## Identification of a crystal with the required surface energy among films that contain ruthenium

Sought is the crystal among 13 films that contain ruthenium with a surface energy of 0.933 J/m², within 0.050 J/m². The surface energy is calculated one candidate at a time with MACE-MPA-0 in MACE. From previous calculations, the mean nearest-neighbour distance is available for each candidate. These values are given below.

```
candidate       crystal structure    film  mean nearest-neighbour distance (Å)
CeRuPO(100)                P4/nmm   4.0 Å                               2.1882
CoNiRu(11-20)                P3m1   6.4 Å                               2.4415
Ga2RhRu(110)              Heusler   4.2 Å                               2.6168
Mg3Ru2(001)                P4_132   5.2 Å                               2.6404
NiRuSi2(100)                 P2_1   9.2 Å                               2.3709
RuS2(110)                    Pa-3   5.9 Å                               2.2174
CoRu(001)                    P2/m  12.7 Å                               2.5094
TiRuO4(110)                I4_1md   6.9 Å                               1.8993
SrRuO3(001)                  Pnma  11.1 Å                               2.0669
PdRuSi4(11-20)               R-3m   4.0 Å                               2.4104
IrRu(11-20)               WC type   8.1 Å                               2.6270
RhRuO4(001)                P2_1/c  10.3 Å                               1.9338
Sr2NbRuO6(100)               I4/m   8.4 Å                               2.0676
```

In choosing among the candidates, use is made of the observation that, for films that contain ruthenium, a larger mean nearest-neighbour distance mostly goes with a higher surface energy.

The first candidate is CoRu(001), with a surface energy of 2.133 J/m². Too high. A smaller mean nearest-neighbour distance is chosen next, that of SrRuO3(001) (2.0669 Å), which yields 1.139 J/m². A straight line through the last two points meets the target at a mean nearest-neighbour distance of about 1.9752 Å. The nearest remaining crystal is RhRuO4(001) (1.9338 Å), which gives 1.252 J/m². The result for RhRuO4(001) moved away from the target, against the rule of thumb, so the mean nearest-neighbour distance is not all that counts. The search is continued. Since the value is too high, TiRuO4(110) is calculated next for its smaller mean nearest-neighbour distance of 1.8993 Å. The result is 0.952 J/m². A value of 0.952 J/m² is obtained for TiRuO4(110), meeting the target of 0.933 J/m². Four runs were needed in total.